For Sn3PbO8 (Cmmm), the formation energy depends on the share of Sn replaced by Zr. Runs with PBEsol in VASP 6.6.1 find the share of Sn replaced by Zr that gives -2.829 eV/atom, within 0.060 eV/atom. Only the settings 0, 33.3, 66.7 and 100 % can be computed.

At 0 %, the first run gives -1.554 eV/atom. The first run used a setting at one end of the range. Its value was too high. Only settings on one side remain. The next run uses 33.3 %. It gives -1.968 eV/atom. Right direction, too short a step. Next run further on, at 66.7 %: -2.381 eV/atom. The step helped, but more is needed. At 100 %, the run gives -2.828 eV/atom. This lies within the tolerance. The search is complete after four runs.